The question was at which pressure the density of CoSi2 (fluorite) reached 5.157 g/cm³, within 0.010 g/cm³. We answered it with PBEsol calculations in the unnamed code. The answer had to come from runs at 0, 2, 4 and 8 GPa. Those were the only settings allowed.

A first run at 0 GPa came out at 5.100 g/cm³.

The current value was too low. The next step followed from the fact that pressure raises the density. We chose 2 GPa. It gave 5.151 g/cm³.

The result was close enough to the target of 5.157 g/cm³. The search ended after two runs.